# Finding the pressure that gives Ta2CrN3 (P-62m) a chosen lattice parameter c

Here the task is to find the pressure that brings the lattice parameter c of Ta2CrN3 (P-62m) to 2.879 Å, with a tolerance of 0.002 Å. The runs are done with LAK in VASP. Runs are possible at 0, 3, 6, 9 and 12 GPa, and at no other settings.

I begin at 0 GPa, which gives 2.910 Å. Since the value is too high and pressure usually shortens the lattice parameters, I shift to 6 GPa. The result there is 2.893 Å. From a straight line through the two latest points I estimate about 10.9 GPa. So I run at 12 GPa, the nearest setting available, and find 2.878 Å. This is near enough to 2.879 Å, and the search is finished.